### Finding the pressure that gives ScTiN2 (P4/mmm) a target density

The aim of this search is to find the pressure at which the density of ScTiN2 (P4/mmm) reaches 5.15 g/cm³, within 0.01 g/cm³. Each run is a PBEsol calculation in Quantum ESPRESSO. No run can be made at settings other than 0, 5, 10 and 15 GPa.

The first run, at 0 GPa, gives 4.96 g/cm³. Because pressure raises the density, and the value so far is too low, the workflow moves to 5 GPa. This run gives 5.06 g/cm³.

From the last two runs, a linear estimate puts the target at about 9.5 GPa. The run is made at 10 GPa, the nearest available setting, and gives 5.15 g/cm³. This result is within the tolerance, so the search ends here.